### Finding the share of Se replaced by S at which GeSnSe4 (single layer) reaches a target lattice parameter b

Target: a lattice parameter b of 6.253 Å (tolerance 0.010 Å) for GeSnSe4 (single layer), to be reached by adjusting the share of Se replaced by S. Method PBEsol, code VASP 6.6.1. Calculations are limited to 0, 37.5, 50, 87.5 and 100 %.

The first run, at 0 %, gives 6.402 Å.

Because the first run sat at the edge of the range and its value was too high, the search can only move in one direction. 50 % is next and yields 6.248 Å. This matches the target within tolerance. Two runs in total.